We seek the share of Co replaced by Rh at which the lattice parameter a of AlCo (CsCl type) comes to 4.20 Å, within 0.01 Å. Each run is a calculation with PBEsol in VASP. Runs are possible at 0, 33.3, 66.7 and 100 % and at no other setting.

The first run, at 0 %, gives 3.99 Å. The opening run sat at one end of the range of settings. Its value is too low. This leaves only the settings on one side. The search continues with 33.3 %, which yields 4.07 Å. The last two runs define a straight line. It meets the target at roughly 87 %, so the next run is at 100 %. The value is 4.20 Å. With this result the target is met within the tolerance. In total the search took three runs.